Which share of As replaced by P gives AlGaIn2As4 (Pmm2) an estimated Vickers hardness of 4.9 GPa? We accept any result within 0.1 GPa. To find out, we run PET-OMat-S calculations in UPET. Keep in mind that only a few settings are available. They are 0, 25, 50, 75 and 100 %.

At 50 %, the first calculation yields 5.1 GPa.

We are too high. A single run cannot show the right direction. The second run, at 100 %, gives 5.7 GPa.

A straight line through the two latest points crosses the target at roughly 33 %. So we go to 25 %, the nearest setting. This gives 4.8 GPa.

This result is within the tolerance. No more runs are needed.